I search 14 crystals that contain indium for an effective electron mass of 0.580 mₑ, within 0.010 mₑ, calculating each candidate in turn with optB88-vdW in VASP 6.6.1. I took the structures from an earlier relaxation with r2SCAN. I list below the known band gap of the candidates, as obtained in earlier calculations.

```
candidate,structure,band gap (eV)
In2SiGeO7,Cm,2.57
AlIn2N3,Immm,0.97
ScAl4GaIn2O12,P1,2.46
Rb2InAgF6,Fm-3m,1.70
Li2AlInSeS3,P1,2.65
Na2GaInS4,I-4,2.23
ScInO3,Cm,2.49
ScAl2InO6,Cm,2.76
K2GaInS4,I-4,2.16
Li2GaInS4,I-4,2.53
Al2GaInO6,Cm,2.24
YScIn2N4,I-4m2,1.14
Rb2NaInF6,Fm-3m,5.60
Ga3In2N5,I-4m2,0.54
```

The choice follows what earlier results show for crystals that contain indium, namely that the effective electron mass tends to rise with the band gap.

My first run is for ScInO3, and the result is 0.338 mₑ. Below the target. A crystal with a larger band gap comes next, Rb2NaInF6 with 5.60 eV, giving 0.579 mₑ. So the answer is Rb2NaInF6, with 0.579 mₑ, reached after two runs.